**Screening of crystals that contain lithium for a target band gap**

Target: a band gap of 1.25 eV, within 0.10 eV, among 13 crystals that contain lithium. Each candidate is calculated in turn with HSE06 in the unnamed code. The geometries used here come from an earlier relaxation with r2SCAN.

Each candidate's mean atomic mass is known from the start. The values are as follows.

\begin{tabular}{lr}
\hline
candidate & mean atomic mass (u) \\
\hline
Li3PS4 (I-42m) & 23 \\
Li5In3O4 (P2) & 37 \\
KLiNb2O6 (R3m) & 33 \\
LiGaSe2 (I-42d) & 59 \\
KLiTa2O6 (Fm-3m) & 50 \\
LiAlTe2 (P3m1) & 72 \\
LiAlS2 (I-42d) & 25 \\
Li2S (antifluorite) & 15 \\
Li2YSbSe4 (P2/m) & 68 \\
LiScO2 (P6\_3/mmc) & 21 \\
LiInTe2 (P3m1) & 94 \\
LiTaO3 (cubic perovskite) & 47 \\
Li2YSbTe4 (P2/m) & 92 \\
\hline
\end{tabular}

Previous results for crystals that contain lithium indicate that a higher mean atomic mass mostly comes with a smaller band gap. Candidates were chosen with this in mind. The first candidate is KLiTa2O6, with a band gap of 3.69 eV. Since the last value exceeds the target, a candidate with a higher mean atomic mass is chosen. LiInTe2 (94 u) gives 1.01 eV. A linear estimate from the last two results places the target near a mean atomic mass of 90 u. The closest remaining candidate, Li2YSbTe4 at 92 u, gives 1.29 eV. The target of 1.25 eV is met by this crystal. The search is complete after three runs.